For Si3GeO8 (P3), we search for the biaxial strain in the (0001) plane that gives a minimum direct gap of 4.851 eV within 0.008 eV, calculating each setting with WC in GPAW 26.7.0. The structures used here were not relaxed with the same method: they had been relaxed with PBEsol beforehand. Keep in mind that calculations are available only at -2.4, -1.2, 0, +1.2 and +2.4 %, so the answer has to be one of these settings.

A first run at -1.2 % gives 4.869 eV.

Since the result lies above the target and a single run shows no trend, we add a run at +1.2 %. It gives 4.784 eV.

We now know the target lies between -1.2 % and +1.2 %. Trying 0 % in that interval, we find 4.827 eV.

No setting meets the tolerance. The target of 4.851 eV lies between the results for -1.2 % and 0 %, which are neighbouring settings, but neither result is close enough. The closer of the two is -1.2 %, with 4.869 eV. A straight line between the two results reaches 4.851 eV at about -0.7 %.

The following table gathers every run from the steps above, in the order they were made.

| strain (%) | minimum direct gap (eV) |
|---|---|
| -1.2 | 4.869 |
| 1.2 | 4.784 |
| 0 | 4.827 |